## Finding a crystal with a given longitudinal speed of sound among crystals that contain yttrium

We search 10 crystals that contain yttrium for a crystal whose longitudinal speed of sound is 7.198 km/s to within 0.100 km/s. Each candidate is calculated separately with MACE-MPA-0, using MACE.

Each candidate is listed with its mean atomic mass, which is known beforehand.

| candidate | structure | mean atomic mass (u) |
|---|---|---|
| YSc2BiO6 | P-3m1 | 48 |
| YSc4In3N8 | Pm | 45 |
| NaYBiI | P4/mmm | 112 |
| YScIn2O6 | P-3m1 | 46 |
| Y3AlN4 | R-3m | 44 |
| Y2Sc2AlN5 | R3m | 36 |
| YSc2In2N5 | R3m | 48 |
| Y2GaInS6 | P-6m2 | 55 |
| YGa3 | Cu3Au type | 75 |
| Y2O3 | P-3m1 | 45 |

The choice is guided by earlier results for crystals that contain yttrium, in which a higher mean atomic mass mostly goes with a lower longitudinal speed of sound. First, Y2O3 is calculated, with a result of 6.164 km/s. This is too low, so we move to a crystal with a lower mean atomic mass: Y2Sc2AlN5, with 36 u. It gives 8.298 km/s. From a straight line through the two most recent results, the target corresponds to a mean atomic mass of about 41 u. The closest remaining crystal is Y3AlN4 (44 u), with a result of 7.177 km/s. With this result inside the tolerance, the search stops here, after three runs.